# Adjusting pressure to reach a specified lattice parameter c in Si5Ge2Sn (P3m1)

For Si5Ge2Sn (P3m1), the pressure is varied until the lattice parameter c comes to 12.9324 Å, within 0.0100 Å. The calculations use r2SCAN in VASP 6.6.1. Calculations are limited to 0, 2, 4 and 6 GPa.

Run 1, at 0 GPa: 13.1179 Å. The search moves to 4 GPa, because the value is too high and pressure usually shortens the lattice parameters. At 4 GPa the result is 12.9328 Å. The target of 12.9324 Å is reached at 4 GPa, with 12.9328 Å, after two runs.